The aim is to find the biaxial strain in the (010) plane at which the band gap of Si3Sn3N8 (Pm) reaches 1.487 eV, within 0.030 eV. This is determined by calculations with LDA in CP2K 2026.2. The crystal structures used in these calculations had previously been relaxed with r2SCAN. Calculations are available only at the following settings: -1.2, 0, +1.2 and +2.4 %.

The search begins at 0 %, where the result is 1.653 eV.

Being above the target, this result calls for a second run to show the direction of change. At +2.4 %, the value is 1.235 eV.

A linear estimate based on the last two results places the target near +1.0 %. The run is made at the closest available setting, +1.2 %, and yields 1.468 eV.

The deviation from 1.487 eV is within the tolerance. The search is therefore complete after three runs.